The candidates are 10 films that contain ruthenium, and the target is a net spin moment per atom of 0.5 μB, within 0.1 μB. Calculations with PBEsol in SIESTA 5.4.2 treat them one at a time.

Earlier calculations provide the density of states near the Fermi level of all candidates, as summarized below.

```
candidate         crystal structure                     film  DOS within 0.2 eV of the Fermi level (states/eV per atom)
Zn2AgRu(100)                      –   7 Å, Ag at the surface                                                      0.663
Zn2CdRu(100)                      –   7 Å, Cd at the surface                                                      0.600
Mn2RuSi(110)                  F-43m                    4.0 Å                                                      1.181
Fe2Ni2Ru(110)                     –   8 Å, Ru at the surface                                                      1.102
Ta10CoRuMo8(110)                  –   9 Å, Ru at the surface                                                      0.805
CoCuRu(001)                       –  11 Å, Ru at the surface                                                      1.035
FeRu2Si(110)                Heusler                    6.3 Å                                                      0.953
FeRu2Sn(110)                Heusler                    8.7 Å                                                      1.032
Ta2CoRu(110)                 P4/mmm                    6.4 Å                                                      0.828
TiAl2Ru2(001)                     –  14 Å, Ti at the surface                                                      0.648
```

For films that contain ruthenium, earlier results link a higher density of states near the Fermi level with a larger net spin moment per atom in most cases, which indicates where to look next.

1. CoCuRu(001) comes first and gives 0.0 μB.
2. Since the result falls short of the target, the next choice is Mn2RuSi(110), whose density of states near the Fermi level of 1.181 states/eV per atom is higher. It yields 1.7 μB.
3. A linear estimate from the last two results places the target near a density of states near the Fermi level of 1.078 states/eV per atom. The closest remaining candidate is Fe2Ni2Ru(110) (1.102 states/eV per atom), which yields 1.5 μB.

After three runs, the search stops short of its aim. The accumulated results and the guiding rule place the density of states near the Fermi level of the wanted crystal between 1.035 states/eV per atom and 1.102 states/eV per atom. None of the remaining candidates lies in that interval, and the nearest value obtained was 0.0 μB, for CoCuRu(001).